We want the biaxial strain in the (100) plane at which the volume per atom of Si3GeSeN4O (P1) comes to 12.867 Å³, give or take 0.030 Å³. Calculations with r2SCAN in the unnamed plane-wave code should tell us. We can run the calculations at -1.5, -0.75, 0, +0.75 and +1.5 % and at no other settings.

First up is 0 %, giving 13.035 Å³.

So far the result is too high. We know that stretching a crystal usually gives it more volume, so that points to -0.75 % as the next setting. It gives 12.874 Å³. Good enough: it is inside the tolerance band around 12.867 Å³, so no further runs are needed.